Out of 12 crystals that contain molybdenum, which one has a density of 5.4 g/cm³ (within 0.4 g/cm³)? To find out, we calculated the density for the candidates one after the other, using PBEsol in the unnamed code. We already have the mean atomic mass for all candidates. It is given in the following table.

```
candidate  structure  mean atomic mass (u)
TaMo3CN3        P3m1                    65
WMo           P4/nmm                   140
Ta3Mo          Fm-3m                   160
NbMoN2         P-31m                    54
TiMo3CN3        P3m1                    49
MoO3            Pnma                    36
VMoN2          P-6m2                    44
ZrVMoN3         Imm2                    47
Hf2Mo         I4/mmm                   151
FeMo          P4/nmm                    76
FeMo       CsCl type                    76
ZrMo3CN3        P3m1                    54
```

Our choice was guided by earlier results for crystals that contain molybdenum, where those with a higher mean atomic mass mostly also have a higher density.

First we calculated TiMo3CN3: 8.2 g/cm³.

The value is above the target, so we picked MoO3, which has a lower mean atomic mass (36 u). Its result is 4.6 g/cm³.

From a straight line through the last two results, the target lies at a mean atomic mass of about 39 u. The nearest candidate left is VMoN2, with 44 u, giving 7.9 g/cm³.

In the end the search came up empty. To hit 5.4 g/cm³, we would need a crystal whose mean atomic mass is between 36 u and 44 u, going by the trend in our results and the rule we followed. There is no untried candidate in that range, so we stopped after three runs. The closest value we saw was 4.6 g/cm³, for MoO3.